## A target shear modulus among crystals of space group Pm-3m that contain oxygen

The search asks which of 12 crystals of space group Pm-3m that contain oxygen has a shear modulus of 59.90 GPa, within 3.00 GPa. The shear modulus is calculated with MACE-MPA-0 in MACE 0.3.16, one candidate at a time. Values of the mean nearest-neighbour distance for all candidates, taken from earlier calculations, appear in the following table.

```json
[
  {"candidate": "Hf3NbO8", "mean nearest-neighbour distance (Å)": 2.189},
  {"candidate": "Ag3IO", "mean nearest-neighbour distance (Å)": 2.506},
  {"candidate": "CeZr3O8", "mean nearest-neighbour distance (Å)": 2.255},
  {"candidate": "La3MgO", "mean nearest-neighbour distance (Å)": 2.760},
  {"candidate": "MnCd3O4", "mean nearest-neighbour distance (Å)": 2.361},
  {"candidate": "TaO", "mean nearest-neighbour distance (Å)": 2.125},
  {"candidate": "Ca3CO", "mean nearest-neighbour distance (Å)": 2.483},
  {"candidate": "MgZn3O4", "mean nearest-neighbour distance (Å)": 2.160},
  {"candidate": "MgCu3O4", "mean nearest-neighbour distance (Å)": 2.119},
  {"candidate": "NbO", "mean nearest-neighbour distance (Å)": 2.124},
  {"candidate": "Sr3NiO4", "mean nearest-neighbour distance (Å)": 2.513},
  {"candidate": "BaCd3O4", "mean nearest-neighbour distance (Å)": 2.512}
]
```

For crystals of space group Pm-3m that contain oxygen, earlier results show that the mean nearest-neighbour distance and the shear modulus mostly move in opposite directions, with a larger mean nearest-neighbour distance usually meaning a lower shear modulus. This pattern guided which candidates were tried. The first candidate is La3MgO, which gives 27.58 GPa. Since the value lies below the target, the search moves to a smaller mean nearest-neighbour distance and takes Sr3NiO4 (2.513 Å), which yields 61.73 GPa. With this the search ended, since this crystal meets the target of 59.90 GPa, after two runs in total.